Finding the strain along [110] under uniaxial stress that gives Ag (fcc) a chosen mean nearest-neighbour distance

For Ag (fcc), the task is to find the strain along [110] under uniaxial stress at which the mean nearest-neighbour distance equals 2.883 Å to within 0.001 Å. The runs below are EAM calculations done in LAMMPS. The runs can only be made at the following settings: 0, +1.2, +2.4 and +3.6 %.

At 0 %, the first run gives a value of 2.892 Å. The first run used a setting at one end of the range, and its value came out too high. Only settings on one side remain, so the next run uses +1.2 %. It gives 2.887 Å. A linear estimate from the last two runs puts the target near +2.2 %. The nearest setting we can use is +2.4 %. It gives 2.882 Å. This meets the tolerance, and the search finishes.

The table below lists all the runs described above, in the order in which they were carried out.

```
strain (%)  mean nearest-neighbour distance (Å)
0                                         2.892
1.2                                       2.887
2.4                                       2.882
```